At which pressure does the density of CoRuSi4 (R-3m) reach 5.628 g/cm³, within 0.008 g/cm³? We answer this with PBEsol calculations in VASP. Only 0, 1.5, 3 and 6 GPa are available as settings for the runs.

At 0 GPa, the first calculation yields 5.537 g/cm³.

With the value too low, we turn to 1.5 GPa, because pressure raises the density. This run gives 5.581 g/cm³.

A straight line through the last two points meets the target at roughly 3.1 GPa. At 3 GPa, the nearest setting, we get 5.623 g/cm³.

This meets the target of 5.628 g/cm³ within the tolerance, which ends the search after three runs.

Here are all of these runs in one table, in the order we ran them.

| pressure (GPa) | density (g/cm³) |
|---|---|
| 0 | 5.537 |
| 1.5 | 5.581 |
| 3 | 5.623 |